Among 10 crystals of space group Pm, the search looks for one whose band gap comes to 0.82 eV, give or take 0.10 eV, calculating candidates one by one with HSE06@PBE in GPAW. The crystal structures used here had previously been brought to equilibrium with PBE. The mean atomic mass of all candidates is already available and is shown below.

| candidate | mean atomic mass (u) |
|---|---|
| Sn2CN4 | 43.6 |
| HfSiGeSn3N8 | 53.4 |
| ZnAl6SnN8 | 28.6 |
| Al2Ga2Sb3As | 79.2 |
| ZrSi2GeO8 | 29.0 |
| RbNaH2O2 | 23.7 |
| Al2AsP | 40.0 |
| Ga2InBN4 | 40.1 |
| InBiSb2Te4Se2 | 123.6 |
| SrCaHf2O4F4 | 52.1 |

For crystals of space group Pm, previous calculations show that those with a higher mean atomic mass usually have a smaller band gap, and the search makes use of this trend.

First in line is ZrSi2GeO8, with a calculated band gap of 3.47 eV. That is too high, so the next candidate should have a higher mean atomic mass: Al2Ga2Sb3As, with 79.2 u. It gives 0.83 eV. The result sits close enough to the target to settle the matter, and the search ends with this crystal after two runs.